## Searching crystals that contain zinc for a chosen isotopically pure lattice thermal conductivity at 300 K

One by one, 13 crystals that contain zinc are calculated with r2SCAN in the unnamed code, with the goal of finding an isotopically pure lattice thermal conductivity at 300 K of 7 W/(m K) within 1 W/(m K). Each candidate's mean atomic mass, known beforehand, appears in the table below.

\begin{tabular}{lr}
\hline
candidate & mean atomic mass (u) \\
\hline
Zn3CdTe4 (Pmm2) & 102 \\
TaZn2N3 (Cmc2\_1) & 59 \\
Zn3Te2S (P3m1) & 81 \\
Zn3Be2SeS4 (I-4m2) & 42 \\
MgZnCd2Te4 (Amm2) & 103 \\
Zn3CdO4 (Pmm2) & 47 \\
ZnCd5Te4Se2 (P3m1) & 108 \\
ZnCdSeS (Pmm2) & 72 \\
MgZnSe2 (Pmc2\_1) & 62 \\
ZnCd3S4 (P3m1) & 66 \\
ZnBeTe2 (Pmc2\_1) & 82 \\
InGaZnO4 (R3m) & 45 \\
HgZnTe2 (P3m1) & 130 \\
\hline
\end{tabular}

Earlier results give a useful pointer here: among crystals that contain zinc, those with a higher mean atomic mass tend, in most cases, to have a lower isotopically pure lattice thermal conductivity at 300 K.

A first calculation on Zn3CdO4 yields 16 W/(m K). This is too high, so a crystal with a higher mean atomic mass is chosen next: Zn3Te2S, with a mean atomic mass of 81 u. It gives 7 W/(m K). This crystal is therefore the one being looked for, and the search stops.